Aim of this series: the shear strain between [1-100] and [0001] giving TiNbCN (R3m) a mean nearest-neighbour distance of 2.1099 Å within 0.0010 Å, found from runs with LDA in SIESTA. Runs were possible only at 0, +1.12, +2.25 and +3.38 %.

The first run, at +1.12 %, gave 2.1285 Å. Since the value was too high and one run gave no direction, the next run was placed at +3.38 %. Result: 2.1103 Å. This result was close enough to the target of 2.1099 Å, within the tolerance, and the search was finished.